Here it is shown how one of 11 crystals of two elements can be found with a band gap within 0.2 eV of 1.1 eV. Each calculation is made with r2SCAN+D3(BJ) in the unnamed code and covers a single candidate.

The mean nearest-neighbour distance of each candidate is known from earlier calculations and is listed in the following table.

| candidate | structure | mean nearest-neighbour distance (Å) |
|---|---|---|
| TaS2 | R3m | 2.465 |
| HfSe2 | CdI2 type | 2.667 |
| HfN | rock salt | 2.256 |
| W2N3 | P6_3/mmc | 2.045 |
| ZrS2 | CdI2 type | 2.563 |
| CO2 | R-3c | 1.160 |
| GeO2 | rutile | 1.874 |
| InP | zinc blende | 2.546 |
| GaIn | Cmmm | 3.017 |
| AlN | wurtzite | 1.882 |
| ZnSe | wurtzite | 2.440 |

In earlier results for crystals of two elements, crystals with a larger mean nearest-neighbour distance mostly showed a smaller band gap. Candidates are therefore picked with this trend in mind.

A value of 2.0 eV is obtained for ZnSe, the first candidate. The value is too high. The next candidate is therefore HfSe2, whose mean nearest-neighbour distance of 2.667 Å is larger, and 0.8 eV is found for it. The next candidate is chosen with a straight line through the last two results, which meets the target at a mean nearest-neighbour distance of about 2.610 Å. This is closest to ZrS2 (2.563 Å), which gives 1.2 eV. This crystal is therefore the one that was looked for, and the search is complete.